### Setting the strain along [0001] under uniaxial stress so that Si3N4 (P6_3/m) has the required band gap

Task: determine the strain along [0001] under uniaxial stress for which the band gap of Si3N4 (P6_3/m) equals 3.84 eV to within 0.03 eV, using PBEsol calculations in VASP. We may carry out runs at -1.5, -0.75, 0, +0.75 and +1.5 % and at no intermediate or additional settings.

The first run, at 0 %, gives 4.18 eV. Too high, but the direction cannot be judged from one point. A second run at -1.5 % gives 4.39 eV. Wrong direction. The next run is on the other side, at +0.75 %, and gives 4.01 eV. A linear estimate from the last two runs puts the target near +1.76 %. We take the closest setting, +1.5 %, and obtain 3.85 eV. This is within the tolerance of the target, so the search ends here.